This search looked for a crystal among 13 films that contain silicon whose ionisation energy was 5.27 eV to within 0.05 eV. Each candidate was calculated separately with rev-vdW-DF2 in CP2K. Before these calculations, the structures had been relaxed with PBE.

For each candidate, band gap was available from earlier calculations and is shown here.

| candidate | crystal structure | film | band gap (eV) |
|---|---|---|---|
| Si3Ge3SnC(010) | Cm | 3.8 Å | 0.7 |
| Si2Sn(110) | Imma | 5.8 Å, H-capped | 2.2 |
| SiSnC2(110) | I-42d | 6.7 Å | 0.5 |
| Si2Ge3Sn(100) | Pmn2_1 | 8.2 Å, H-capped | 1.2 |
| SnGeSiC(11-20) | P3m1 | 7.5 Å | 0.2 |
| HfSiC2(11-20) | R3m | 9.9 Å | 0.8 |
| Si3N4(0001) | P6_3/m | 7.3 Å | 1.9 |
| TiPtSi(110) | half-Heusler | 10.4 Å | 0.1 |
| Si2Ge2SnC(100) | Imm2 | 3.8 Å | 0.9 |
| HfTiSi2C4(11-20) | P3m1 | 8.1 Å | 0.9 |
| SiGe(11-20) | wurtzite | 5.9 Å, H-capped | 2.3 |
| SiGe2Sn(11-20) | P3m1 | 8.3 Å, H-capped | 1.2 |
| TaSiC2(11-20) | R3m | 6.4 Å | 0.2 |

In earlier results for films that contain silicon, a higher ionisation energy was mostly found where the band gap was larger. This trend guided the search.

1. For the first candidate, TaSiC2(11-20), the calculated ionisation energy was 4.51 eV.
2. The result was below the target, so the next candidate had a larger band gap. This was Si2Ge3Sn(100) (1.2 eV), which gave 4.79 eV.
3. Being too low, the value called for a crystal with a larger band gap. Si2Sn(110), at 2.2 eV, was chosen and gave 5.21 eV.
4. The last two results, joined by a straight line, suggested a band gap of about 2.3 eV. The next run was therefore for SiGe(11-20), at 2.3 eV, and gave 5.26 eV.

With a result within the tolerance around the target of 5.27 eV, this crystal was taken as the match after four runs.